Goal: find the biaxial strain in the (0001) plane at which the strain normal to the plane of KNaI2 (R-3m) is 1.689 %, give or take 0.300 %. The calculations are done with PBEsol in SIESTA 5.4.2. The available settings are -3, -1.5, +1.5 and +3 %, and no others can be run.

The first result, at -3 %, is 3.122 %.

Running +1.5 % next gives -1.611 %. The choice of side comes from the fact that a crystal that is stretched in a plane usually gets thinner across it, and the value before it was too high.

A linear estimate from the last two runs gives about -1.6 %. The nearest setting we can use is -1.5 %, and it gives 1.583 %.

That lands within the tolerance, so we are done after three runs.

The table below collects every run from this page, in the order they were made.

```
strain (%)  normal strain (%)
-3                      3.122
1.5                    -1.611
-1.5                    1.583
```